We search 12 crystals of space group Cm for an effective electron mass of 0.37 mₑ, within 0.04 mₑ, using r2SCAN calculations in VASP, one candidate after another.

From earlier calculations, the minimum direct gap is already known for each candidate:

```json
[
  {"candidate": "LaSc5Al2O12", "minimum direct gap (eV)": 4.5},
  {"candidate": "ZnPb3Se2S2", "minimum direct gap (eV)": 1.7},
  {"candidate": "Al3In2SbAs4", "minimum direct gap (eV)": 0.7},
  {"candidate": "In2Se2S", "minimum direct gap (eV)": 0.7},
  {"candidate": "ScNb2AlO8", "minimum direct gap (eV)": 4.1},
  {"candidate": "YScIn2N4", "minimum direct gap (eV)": 1.7},
  {"candidate": "MgCd2HgSe4", "minimum direct gap (eV)": 1.0},
  {"candidate": "Zn7Te5SeS", "minimum direct gap (eV)": 1.5},
  {"candidate": "Zn5PbSe3S3", "minimum direct gap (eV)": 2.0},
  {"candidate": "Y2SiSnO7", "minimum direct gap (eV)": 4.6},
  {"candidate": "LuScC3N6", "minimum direct gap (eV)": 2.6},
  {"candidate": "Cd5SnSeS5", "minimum direct gap (eV)": 2.1}
]
```

The choice is guided by earlier results for crystals of space group Cm, where a larger effective electron mass is mostly found together with a larger minimum direct gap.

As a first candidate, MgCd2HgSe4 gives 0.10 mₑ. Since the result is too low, we pick a crystal with a larger minimum direct gap, namely ZnPb3Se2S2 (1.7 eV), and get 0.37 mₑ. This crystal matches the target of 0.37 mₑ within the tolerance, so it is the one we were looking for.